## The lattice parameter b of W2SO9 (Cmmm) as a function of pressure: work so far

For W2SO9 (Cmmm), the task is to tune the pressure until the lattice parameter b is 11.79 Å, within 0.01 Å. Each setting is calculated with SevenNet-l3i5 in SevenNet 0.13.0. We can run the calculation at 0, 1.5, 3 and 6 GPa, but not at settings between these values.

A first run at 0 GPa yields 11.82 Å. Our current value was too high. Physics helps here: pressure usually shortens the lattice parameters. That fixes the side of the next setting, 3 GPa, and the run there gave 11.75 Å. A linear estimate from the two most recent runs gives about 1.3 GPa. The nearest available setting is 1.5 GPa, which yields 11.79 Å. That result falls inside the tolerance, and the search ends after three runs.